To establish the pressure that gives V (bcc) a density of 6.666 g/cm³, within 0.020 g/cm³, a series of PET-OMAD-S calculations is run in UPET. Calculations are available only at 0, 3, 6 and 12 GPa.

Starting at 0 GPa, the calculation gives 6.536 g/cm³. Because pressure raises the density, a value that is too low points to 6 GPa as the next setting. This run gives 6.770 g/cm³. The last two results, joined by a straight line, point to about 3.3 GPa. The nearest available setting is used, at 3 GPa, and gives 6.655 g/cm³. The value is thus close enough to the target of 6.666 g/cm³, and the search concludes.